The question is which of 14 crystals of space group R3m has a minimum direct gap of 1.05 eV. A tolerance of 0.10 eV is allowed. Each candidate is calculated one at a time with WC in FLEUR MaX-R8.1. A separate relaxation with PBEsol gave the crystal structures.

Below, each candidate appears with its known mean atomic mass.

| candidate | mean atomic mass (u) |
|---|---|
| CdPbSeS | 107.66 |
| GaAlN2 | 31.18 |
| MgHgTeSe | 107.87 |
| KNbO3 | 36.00 |
| GaAlSb2 | 85.06 |
| ZnHgS2 | 82.52 |
| MgTiO3 | 24.03 |
| Mg2AsI | 62.61 |
| ZnBeTeSe | 70.24 |
| InGaZnO4 | 44.85 |
| MgZnO2 | 30.42 |
| InAlSb2 | 96.33 |
| TaRuCN | 77.01 |
| Y2ScAlN4 | 38.22 |

Among crystals of space group R3m, a higher mean atomic mass mostly goes with a smaller minimum direct gap. Earlier results show this. We use it to pick the next candidate.

We start with GaAlN2. The result is 2.65 eV.

This is too high. So a crystal with a higher mean atomic mass comes next. That is TaRuCN, with a mean atomic mass of 77.01 u. It gives 0.46 eV.

The last two results define a straight line. It reaches the target at a mean atomic mass of roughly 64.66 u. The nearest candidate left is Mg2AsI, at 62.61 u, which gives 0.68 eV.

The linear estimate from the last two results is a mean atomic mass of about 38.39 u. The closest remaining candidate is Y2ScAlN4, with 38.22 u. Its result is 1.07 eV.

The result meets 1.05 eV. So this crystal is the answer.